## Finding the share of Te replaced by Se at which CdTe (zinc blende) reaches a given density

In this exercise, the share of Te replaced by Se is varied until the density of CdTe (zinc blende) equals 5.65 g/cm³ within 0.01 g/cm³. The values are calculated with r2SCAN using VASP. Runs may be carried out at 0, 25, 50, 75 and 100 %, and at no other settings.

We begin at 100 %, which yields 5.50 g/cm³. The first run was placed at one end of the range of settings, and its result came out too low. Only settings on one side are left to try, so the search moves to 75 %, which gives 5.55 g/cm³.

Drawing a straight line through the two most recent points, we expect the target at roughly 25 %. The closest setting we can use is 25 %. It gives 5.63 g/cm³. The change was in the right sense but too small. The next run is therefore made further on, at 0 %, and gives 5.65 g/cm³. This lies within the tolerance of the target, and the search ends here after four runs.